The aim was a lattice parameter a of 3.950 Å for NaInSe2 (R-3m), to within 0.004 Å, by adjusting the pressure. The calculations used PBEsol in Quantum ESPRESSO. Runs are possible at 0, 1, 2 and 4 GPa and at no other settings.

At 2 GPa, the calculation gives 3.926 Å. At this point the result is too low. It is known that pressure usually shortens the lattice parameters, so the search moves to 0 GPa. This gives 3.970 Å.

Drawing a straight line through the two most recent points puts the target near 0.9 GPa, so the next run is at 1 GPa, the closest setting available, and it yields 3.947 Å. The result is within the tolerance, which ends the search after three runs.